At what thickness of a film with (10-10) faces does the band gap of CdSe (wurtzite) reach 1.31 eV, within 0.04 eV? Calculations with PBEsol in GPAW 26.7.0 answer this question. Runs are possible at 3.7, 7.5, 11.2 and 14.9 Å and at no other setting.

A first calculation at 14.9 Å gives 1.00 eV. With the first run at the edge of the range and its value too low, one side of the range is closed. The next run is at 7.5 Å. Its value is 1.31 eV. The tolerance is satisfied. The search therefore ends.